### Finding a target quasiparticle mass enhancement among crystals of two elements

This memo tracks a search through 15 crystals of two elements for a quasiparticle mass enhancement of 1.49, within 0.02. Each candidate is run separately with PBEsol+DMFT in w2dynamics 1.1.5 on the bands of Quantum ESPRESSO 7.5. The crystal structures had been relaxed beforehand with r2SCAN. The calculations assume a paramagnet at 600 K. The maximum lasting d-shell moment for each candidate is already known from earlier calculations:

| candidate | structure | max. lasting moment of a d shell (μB) |
|---|---|---|
| TiGe | Pnma | 0.1 |
| Ba3Ni | Cmmm | 0.0 |
| Ti4Al3 | P6/mmm | 0.2 |
| Ti3Ir | Pm-3n | 0.2 |
| Ti2Cu | I4/mmm | 0.1 |
| NiB | Cmcm | 0.0 |
| V3W | Fm-3m | 0.4 |
| Hf2Ni | I4/mcm | 0.0 |
| AlRu | CsCl type | 0.1 |
| VCo3 | Cu3Au type | 0.2 |
| CoCu | CsCl type | 1.2 |
| Mo3N | P6_322 | 0.1 |
| AgRu | CsCl type | 0.5 |
| Mn2Ga | I4/mmm | 0.6 |
| TiN | P6_3/mmc | 0.1 |

For crystals of two elements, earlier results point to a trend: the maximum lasting d-shell moment and the quasiparticle mass enhancement mostly rise together. So a larger maximum lasting d-shell moment suggests a larger quasiparticle mass enhancement, and we pick accordingly.

First up is Ti4Al3, with a quasiparticle mass enhancement of 1.19.

Too low. Next is V3W, whose maximum lasting d-shell moment is larger at 0.4 μB, and it gives 1.28.

Below target, so on to AgRu, where the maximum lasting d-shell moment is larger (0.5 μB). It gives 1.50.

This crystal fits the requirement, which wraps up the search after three runs.